## Finding the share of Zr replaced by Ti at which ZrO2 (P4_2/nmc) reaches a given band gap

A value of the share of Zr replaced by Ti is looked for at which the band gap of ZrO2 (P4_2/nmc) lies within 0.030 eV of 2.479 eV. The calculations are done in GPAW with PBE. The crystal structures used here had been relaxed beforehand with a different method, PBEsol. The choice of settings is limited, since a run can be set up only at 0, 25, 50, 75 and 100 %.

The first run is made at 50 %, and a value of 3.215 eV is obtained. Since the value is too high and the right direction is not yet known, a second run is made at 0 %. This gives 4.050 eV.

The next setting is found with a straight line through the last two runs, which meets the target at about 94 %. At 100 %, the nearest setting available, a value of 2.470 eV is obtained. The difference from the target, 2.479 eV, is now within the tolerance, so the search can be ended.